Which of 13 crystals that contain niobium has a formation energy of -2.664 eV/atom within 0.100 eV/atom? Formation energy is calculated one candidate at a time with PBEsol in VASP 6.6.1. Known mean atomic mass of each candidate:

| candidate | mean atomic mass (u) |
|---|---|
| NbPO5 (Pnma) | 29.12 |
| NbAlCN (P3m1) | 36.48 |
| Nb2VN3 (I4/mmm) | 46.46 |
| HfNb2C3 (P-3m1) | 66.72 |
| ZrHfTa2NbC5 (Imm2) | 78.46 |
| TaNbVO6 (C2/m) | 46.75 |
| Nb4Cu2O11 (C2/m) | 39.69 |
| NbCoRu2 (P4/mmm) | 88.49 |
| KBaZrNbO6 (F-43m) | 45.66 |
| Nb6SiPb (Pm-3) | 99.09 |
| TaNb4N5 (P-6m2) | 62.26 |
| NbSiBi (P4/nmm) | 109.99 |
| Hf2NbSiC4 (P3m1) | 65.75 |

Previous results for crystals that contain niobium mostly pair a higher mean atomic mass with a higher formation energy, and candidates are chosen accordingly.

HfNb2C3 first. Its formation energy comes out as -0.790 eV/atom.

Above the target, so a lower mean atomic mass is tried next. NbAlCN, at 36.48 u, gives -0.485 eV/atom.

For NbAlCN the value went the wrong way, so mean atomic mass is not the only factor. Continuing. Result above target. Next candidate NbPO5, whose mean atomic mass of 29.12 u is lower. It gives -2.608 eV/atom.

Match found after three runs: this crystal meets -2.664 eV/atom within tolerance.